For Ba2ZrSnO6 (P4/mmm), the task is to find the strain along [001] under uniaxial stress at which the volume per atom equals 14.59 Å³ to within 0.02 Å³. The runs below are PBEsol calculations done in VASP. The runs can only be made at the following settings: -1.5, 0, +1.5 and +3 %.

The search begins with a run at 0 %, which gives 14.33 Å³. We know that stretching a crystal usually gives it more volume. With the current value too low, this points to +1.5 % as the next setting, which gives 14.45 Å³. A linear estimate from the last two runs puts the target near +3.3 %. The nearest setting we can use is +3 %. It gives 14.58 Å³. This meets the tolerance, and the search finishes.